### Adjustment of biaxial strain in the (0001) plane to obtain a prescribed volume per atom for Al6SbAs5 (P3m1)

The target is a volume per atom of 24.617 Å³ for Al6SbAs5 (P3m1), with an accepted deviation of 0.030 Å³. The required biaxial strain in the (0001) plane is found from a series of PBE calculations in VASP. Calculations can be performed only at -0.5, 0, +0.5 and +1 %.

The first run is made at +1 % and gives 24.977 Å³. So far the result is too high. It is known that stretching a crystal usually gives it more volume. The search is therefore moved to +0.5 %, and 24.790 Å³ is obtained. A linear estimate places the target at about +0.04 %. Since 0 % is the nearest setting available, the next run is made there, with a result of 24.602 Å³. The search therefore ends, the target of 24.617 Å³ having been reached within the tolerance after three runs.